Setting the share of Zn replaced by Mg for a target lattice parameter c in Zn2TeSe (I-42d)

Which share of Zn replaced by Mg brings the lattice parameter c of Zn2TeSe (I-42d) to 11.896 Å, give or take 0.020 Å? Runs with PBEsol in the unnamed plane-wave code settle it. The available runs cover 0, 25, 50, 75 and 100 % and nothing in between.

We start at 100 % and obtain 12.324 Å. An extreme setting was tried first, and the result was too high. The settings on the far side of it do not exist, so the search turns to 75 %. This run gives 12.155 Å. A linear estimate based on the last two runs lands at about 37 %, so the next run uses 25 %, the nearest available setting. It gives 11.841 Å. Since the target falls between the values at 25 % and 75 %, we try 50 %, which sits between them, and get 11.928 Å. The search ends without a match. The target, 11.896 Å, falls between the results for 25 % and 50 %, two adjacent settings, yet both miss it by more than the tolerance. The nearest result is 11.928 Å, from 50 %. Drawing a straight line between the two results puts the target at roughly 41 %.